Calculations with UPET at the PET-OMAD-S level were carried out candidate by candidate to find which of 12 crystals that contain aluminium has a shear modulus of 40.8 GPa within 5.0 GPa.

From earlier calculations, the formation energy is available for all candidates. These values are listed below.

```
candidate       structure  formation energy (eV/atom)
ScAl2In3N6           P3m1                      -0.704
TiAl2B6              R-3m                      -0.384
SrAl2Si2            P-3m1                      -0.300
AlGaAu       half-Heusler                      -0.340
Al2AsP              F-43m                      -0.493
Hf6Al2CN             C2/m                      -0.842
GaAlSb2              C2/m                       0.037
AlGa3Ag4S8             C2                      -0.583
Al2Ga2InAs5         I-4m2                      -0.324
Al2Cu              I4/mcm                      -0.170
AlInS3                R32                      -0.813
Sc8AlInN10           P2/m                      -1.764
```

Since earlier results for crystals that contain aluminium show that a higher formation energy mostly goes with a lower shear modulus, the candidates are chosen with this in mind.

We began with Sc8AlInN10, whose shear modulus comes out as 141.4 GPa. As the result is too high, AlInS3 was taken next because of its higher formation energy, -0.813 eV/atom, and it gives 35.9 GPa. The search therefore ends with this crystal, which is the one that was sought.